## Finding the biaxial strain in the (001) plane at which Li2GePbS4 (I-4) reaches a set minimum direct gap

I want the biaxial strain in the (001) plane at which Li2GePbS4 (I-4) has a minimum direct gap of 1.623 eV, to within 0.005 eV. The runs are PBE+D3(BJ) calculations in CP2K 2026.2. The geometries come from an earlier relaxation with PBEsol. The settings available to me are -3, -2, -1 and 0 %, and no others.

Starting point: 0 %, giving 1.657 eV. With the first run at an end of the range and its value too high, only settings on one side remain. I tried -1 % and got 1.624 eV. This is close enough to 1.623 eV, and the search ends.